Screening crystals of space group P1 for a chosen band gap

Using PW91 in GPAW 26.7.0, we calculate the band gap of 8 crystals of space group P1 one at a time until we find one that reaches 0.862 eV within 0.090 eV. The geometries entering these calculations come from a prior relaxation with PBE. As a guide, the following table gives the known mean atomic mass of each candidate.

| candidate | mean atomic mass (u) |
|---|---|
| Al3Ga2InN6 | 34.9 |
| Pd4BiAs2PBr4 | 94.6 |
| Mg3ZnGe2Sn2N8 | 39.6 |
| Al4Sb2AsP | 57.2 |
| Sr4Hf4Pb4BiAs | 155.5 |
| MgZn3Ge2Sn2N8 | 44.7 |
| Li2CuWMoO8 | 37.3 |
| Si2GeSnO8 | 31.3 |

Among crystals of space group P1, a higher mean atomic mass has mostly gone together with a smaller band gap in earlier results. We use this trend to decide which candidate to try next. Beginning with Pd4BiAs2PBr4, we find a band gap of 0.000 eV. As the last result is too low, we pick Al4Sb2AsP, whose mean atomic mass of 57.2 u is lower, and find 0.807 eV. This crystal thus meets the target of 0.862 eV within the tolerance, and the search is complete after two runs.